### Search among crystals of space group I4/mmm that contain indium for a crystal with a given volume per atom

Candidates from 11 crystals of space group I4/mmm that contain indium are calculated one by one with r2SCAN in VASP until one has a volume per atom of 26.439 Å³ within 0.600 Å³.

Known values of mean atomic mass for the candidates are given below.

\begin{tabular}{lr}
\hline
candidate & mean atomic mass (u) \\
\hline
V2In & 72.23 \\
In2NiO4 & 50.33 \\
SrIn2Si2 & 74.69 \\
Zn3In & 77.74 \\
Cr2In & 72.94 \\
MgIn2O4 & 45.42 \\
In3Sb2P & 103.16 \\
InO & 65.41 \\
InAu4Sn2Sb & 157.73 \\
In & 114.82 \\
Al3InN4 & 31.47 \\
\hline
\end{tabular}

For crystals of space group I4/mmm that contain indium, earlier results indicate that the volume per atom is mostly larger where the mean atomic mass is higher. This guides the choice.

1. We start with MgIn2O4, whose volume per atom comes out as 11.468 Å³.
2. The value falls short of the target, so In, with a higher mean atomic mass of 114.82 u, comes next and gives 26.314 Å³.

The search therefore ends here, with this crystal as the one sought.